We search for the share of S replaced by Se that brings the volume per atom of Li3PS4 (I-42m) to 19.920 Å³ within 0.200 Å³, using PBE in GPAW 26.7.0. Runs are available at 0, 25, 50, 75 and 100 % and at no other setting.

At 50 %, the first calculation yields 21.716 Å³.

The result is too high. One point does not fix the direction, so we test 75 %, which yields 22.602 Å³.

The last step goes the wrong way, so we try 0 %, on the other side. It gives 19.992 Å³.

The value is close enough to the target, so the search concludes after three runs.